Which biaxial strain in the (110) plane gives CoPt3 (Cu3Au type) a density of 18.557 g/cm³? A deviation of up to 0.030 g/cm³ is accepted. The density is calculated with vdW-DF-cx in SIESTA. Only -1, 0, +1 and +2 % are open to calculation.

The first setting tried is -1 %. It yields 18.998 g/cm³.

So far the result is too high. We know that stretching a crystal usually lowers its density. That points to +1 %, which gives 18.560 g/cm³.

This is within the tolerance. The search ends.